I want the formation energy of CoNiPt2 (Cmmm) to come to −0.0366 eV/atom, within 0.0070 eV/atom, and I search for the share of Pt replaced by Pd that achieves this with PET-OMat-S calculations in UPET. I can only run the calculations at 0, 25, 50, 75 and 100 %, so the answer must be picked from these settings.

My first run, at 25 %, gives −0.0670 eV/atom. The value is below the target. With a single run I cannot tell the direction, so I try 50 % next and get −0.0355 eV/atom. Close enough: the search finishes here, after two runs in total. An interpolation between the runs gives about 49.1 % for exactly −0.0366 eV/atom.